## Finding the biaxial strain in the (001) plane that gives Nb2NiSnO8 (C2/m) a chosen in-plane stress

This section searches for the biaxial strain in the (001) plane that gives Nb2NiSnO8 (C2/m) an in-plane stress of 1.57 GPa, within 0.20 GPa, using PET-OMat-S in UPET 0.3.1. Only the settings -1, -0.5, +0.5 and +1 % can be used for runs.

We start at -0.5 % and obtain -0.97 GPa. The next run uses +0.5 %. It was chosen because the value so far is too low and because more stretching needs more tensile stress. The result is 1.02 GPa. The linear estimate from the last two runs is about +0.78 %, so the next run is at +1 %, the nearest available setting. It gives 2.00 GPa. At this point the search has run out of settings to try. The results for +0.5 % and +1 %, which sit next to each other, lie on either side of 1.57 GPa, but both fall outside the tolerance. We report +1 % as the closest, with 2.00 GPa, and note that linear interpolation would place the target near +0.78 %.